The task is to find the biaxial strain in the (100) plane at which WMoSe2S2 (Cm) has a strain normal to the plane of 0.387 %, to within 0.040 %. Calculations with PBE+D3(BJ), performed in GPAW, provide the answer. Calculations can be carried out only at the following settings: -1, -0.5, +0.5 and +1 %.

We begin at +1 % and obtain −0.367 %. Because the current value is too low and a crystal that is stretched in a plane usually gets thinner across it, the setting is moved accordingly. The run at −0.5 % gives 0.189 %.

According to a straight line through the last two points, the target lies at roughly −1.03 %. At −1 %, the nearest available setting, the value is 0.382 %. The result falls within the tolerance, and the search stops after three runs.